We sought the strain along [001] under uniaxial stress at which the volume per atom of CaSe (rock salt) reached 26.96 Å³ to within 0.03 Å³, using PBE calculations in VASP. The search was limited to the settings for which runs were possible, namely 0, +1, +2 and +3 %.

A first run at 0 % gave 26.43 Å³.

Because stretching a crystal usually gives it more volume, and the value so far was too low, we moved to +2 %. It gave 26.80 Å³.

From a straight line through the last two points, the target lay at about +2.9 %. The run at +3 %, the nearest setting, gave 26.98 Å³.

This was within the tolerance, and the search ended after three runs.